The aim is to find, among 14 crystals that contain manganese, one with a maximum atomic spin moment of 3.80 μB, within 0.10 μB. Candidates are calculated one by one with PBE in Quantum ESPRESSO.

From earlier calculations, the volume per atom values are as follows.

```
candidate,volume per atom (Å³)
Mn2In8CuAu (P422),21.35
V2MnCdO7 (C2),13.63
MnNiPdPt (Pmmm),13.89
MnFe2CoNi8 (P4/mmm),11.19
MnFeNiPt (P4mm),13.37
MnCoO3 (R-3),9.60
Mn3Fe2Ni5 (P4/mmm),12.07
MnCd4S5 (P3m1),25.32
LiMnF4 (I4_1/amd),11.76
MnSe (rock salt),19.60
MnAl2Co (P4/mmm),12.18
MnGe (P2_13),13.47
Mn3CoSi4 (R3),11.32
Mn3Ru3Ge2 (Amm2),13.41
```

Among crystals that contain manganese, a larger volume per atom mostly goes with a larger maximum atomic spin moment, according to earlier results. The search uses this.

First calculated: MnFe2CoNi8, at 3.08 μB. The value is below the target, so MnNiPdPt comes next. Its volume per atom, 13.89 Å³, is larger, and its result is 3.64 μB. Too low. The next choice is MnSe, whose volume per atom is larger at 19.60 Å³. It yields 4.21 μB. After three runs, no match was found. The results so far and the rule that guided the search place the wanted volume per atom between 13.89 Å³ and 19.60 Å³, and no untried candidate falls in that range. The closest result was that of MnNiPdPt, at 3.64 μB.